Which of 13 crystals of space group Pm comes to a mean nearest-neighbour distance of 2.060 Å, within 0.030 Å, was determined through successive PBEsol calculations in VASP 6.6.1, one candidate per run.

For all candidates, the mean atomic mass is known beforehand, as shown below.

<table>
<tr><th>candidate</th><th>mean atomic mass (u)</th></tr>
<tr><td>Si3GeSn2As8</td><td>71</td></tr>
<tr><td>BaCaSb4</td><td>111</td></tr>
<tr><td>GaInSb2</td><td>107</td></tr>
<tr><td>ZrPdSiGe</td><td>75</td></tr>
<tr><td>Ti3Co2Pt2Si</td><td>85</td></tr>
<tr><td>MnFe3NiPt</td><td>79</td></tr>
<tr><td>Cu2Ag3AuSn2</td><td>111</td></tr>
<tr><td>Fe2Te3S</td><td>88</td></tr>
<tr><td>Al3GaPN3</td><td>28</td></tr>
<tr><td>Mg2BeCd2HgS6</td><td>56</td></tr>
<tr><td>Li4Cd2SiGeO8</td><td>30</td></tr>
<tr><td>Ta2NbVO8</td><td>53</td></tr>
<tr><td>Ni3IrSi2Ge2</td><td>71</td></tr>
</table>

Among crystals of space group Pm, a higher mean atomic mass has in earlier results mostly gone with a larger mean nearest-neighbour distance, which served as a guide in choosing the next candidate.

1. Starting with Si3GeSn2As8, the calculation gives a mean nearest-neighbour distance of 2.436 Å.
2. The result lies above the target, and the search moves to a lower mean atomic mass. For Li4Cd2SiGeO8 (30 u) the calculation yields 1.826 Å.
3. From the last two results, a linear estimate points to a mean atomic mass of about 46 u. Among the crystals not yet calculated, Ta2NbVO8 lies nearest, at 53 u, and gives 1.964 Å.
4. Too low a value calls for a higher mean atomic mass, so Mg2BeCd2HgS6, with 56 u, follows and gives 2.346 Å.

The search ended without a match. Taken together, the results and the rule that guided the search place the sought crystal at a mean atomic mass between 53 u and 56 u, yet none of the remaining candidates falls within that interval. The closest value obtained was that of Ta2NbVO8, at 1.964 Å.